Which of 13 crystals that contain tin had a formation energy of −1.27 eV/atom, within 0.09 eV/atom? We calculated one candidate after another with PBEsol in VASP.

From earlier calculations, the candidates had the following values of volume per atom:

| candidate | structure | volume per atom (Å³) |
|---|---|---|
| EuZnSn | Immm | 23.76 |
| Mg7Sn | P-6m2 | 22.48 |
| SnSiO4 | P-6m2 | 22.42 |
| Zn2SnO3 | P3m1 | 13.72 |
| LaSn2O6 | I-42m | 14.34 |
| HgSn2Te2Se | P3m1 | 28.04 |
| Si3Sn2Pb3 | P3m1 | 30.72 |
| GaInSn2O6 | R3 | 12.64 |
| Ac2ZnSn | Heusler | 30.80 |
| Zn2SnO3 | I-4m2 | 13.86 |
| SiSn2C | Pmm2 | 20.06 |
| Ca4SnAs | I4mm | 28.75 |
| SiGeSn2Se8 | Cmm2 | 24.74 |

For crystals that contain tin, a larger volume per atom had mostly come with a higher formation energy in earlier results, so the search followed that trend.

The formation energy of Ac2ZnSn, the first candidate, was −0.45 eV/atom.

This was too high, so the next candidate had a smaller volume per atom: EuZnSn, at 23.76 Å³. It gave −0.55 eV/atom.

The result was above the target, so SiSn2C came next, at a smaller volume per atom of 20.06 Å³. It gave 0.45 eV/atom.

Contrary to the rule of thumb, SiSn2C took the result further from the target. The volume per atom alone did not decide the outcome, and we continued. To bring the value down, we picked GaInSn2O6, with a smaller volume per atom of 12.64 Å³, and obtained −1.55 eV/atom.

From a straight line through the two latest results, the target lay near a volume per atom of 13.68 Å³. We took Zn2SnO3 (P3m1), at 13.72 Å³, and obtained −1.27 eV/atom.

It met the target of −1.27 eV/atom, so no further crystals were examined.